Choosing among crystals of space group P3m1 by their densities

The task is to find, among 12 crystals of space group P3m1, one whose density is 4.6 g/cm³ to within 0.3 g/cm³. Each candidate is calculated separately with PBE in VASP. For all candidates, the mean atomic mass is known in advance:

```
candidate	mean atomic mass (u)
AlB2Sb3	68.98
Co2AgRu	81.70
LiScS2	29.00
SiGe3	61.49
Ga3InAs4	77.96
AgRh2Ru	103.69
GaInAsN	68.37
Zn2Cd3SnO6	56.89
TaWGe	145.81
SiSn2Pb5	162.69
HgCdTe2	142.05
SrLiLaTi3O9	34.74
```

Earlier results for crystals of space group P3m1 show that those with a higher mean atomic mass mostly have a higher density. This guides the choice. We begin with SiSn2Pb5. Its density comes out as 7.0 g/cm³. The result is above the target. We therefore turn to a crystal with a lower mean atomic mass, namely HgCdTe2 (142.05 u), and obtain 6.4 g/cm³. The linear estimate from the last two results is a mean atomic mass of about 80.13 u. Of the crystals left, Co2AgRu, at 81.70 u, is nearest, and it gives 10.1 g/cm³. With Co2AgRu, the value moved away from the target instead of towards it. This shows that the mean atomic mass does not settle the matter alone, and the search continues. To bring the value down, we pick a crystal whose mean atomic mass is lower: SrLiLaTi3O9, at 34.74 u. The result is 4.8 g/cm³. Since this result lies within the tolerance, this crystal is the one sought.